The question to be answered is which of 16 crystals of space group R3m has a density of states near the Fermi level of 0.617 states/eV per atom, within 0.020 states/eV per atom. The density of states near the Fermi level is calculated for one candidate at a time with PBEsol in SIESTA. Earlier calculations give the volume per atom of the candidates, which is tabulated below.

```
candidate,volume per atom (Å³)
In2AsN,21.8
HfTa2WC4,11.1
NiCuTeSe,17.6
Ni4AgPdSn2,14.2
GeSn5C4,18.6
CoNi4AgSn2,13.6
Ta2Si3C5,11.9
Cu4TeSeS2,19.6
In3Au2Sn,23.7
AlIn3Bi2P2,30.2
CoCu2Ag3Sn2,16.2
Li4NiHg2Sn,15.8
Si2Ge3Sn2C,22.2
Cd4SnTeSe4,24.1
CuPtSeO,14.2
BeGeSb2,25.1
```

Earlier results for crystals of space group R3m show a tendency for a larger volume per atom to go with a lower density of states near the Fermi level, and this tendency guides the search.

In2AsN is calculated first. The result is 0.185 states/eV per atom. This is too low, so a crystal with a smaller volume per atom is taken next: CoNi4AgSn2, whose volume per atom is 13.6 Å³. It gives 1.011 states/eV per atom. A straight line through the last two results puts the target at a volume per atom of about 17.5 Å³. Of the remaining candidates, NiCuTeSe comes nearest (17.6 Å³), and it gives 0.615 states/eV per atom. Since the target of 0.617 states/eV per atom is met within the tolerance, this crystal is taken as the answer.